Picking out a crystal of wanted electron affinity from films that contain strontium

We search 9 films that contain strontium for one with an electron affinity of 2.17 eV, within 0.10 eV, computing candidates one by one with PBEsol in VASP 6.6.1. From earlier calculations, the band gap of every candidate is already known:

| candidate | crystal structure | film | band gap (eV) |
|---|---|---|---|
| CsSrBr3(001) | Pnma | 4.0 Å | 3.849 |
| SrAlGaSe4(101) | P4/nbm | 7.2 Å | 1.935 |
| Sr3Zn2S5(001) | – | 15 Å, Zn at the surface | 0.286 |
| Sr5TeSe4(100) | I4/m | 14.9 Å | 1.831 |
| SrGeTeO6(11-20) | P312 | 7.6 Å | 1.516 |
| Sr4H7Cl(001) | – | 14 Å, Cl at the surface | 3.075 |
| SrCaTi2O6(100) | I-42m | 5.4 Å | 3.238 |
| SrBiSbO6(11-20) | P312 | 10.9 Å | 1.141 |
| Sr2InPO6(110) | Fm-3m | 5.4 Å | 1.960 |

The choice is guided by earlier results for films that contain strontium: where the band gap is larger, the electron affinity is mostly smaller. For Sr4H7Cl(001), the first candidate, the result is 2.48 eV. The value lies above the target. Next is SrCaTi2O6(100), whose band gap of 3.238 eV is larger, and it gives 2.44 eV. With the result too high, we turn to CsSrBr3(001), which has a larger band gap (3.849 eV). Result: 2.23 eV. That matches the target of 2.17 eV, and the search among crystals stops here.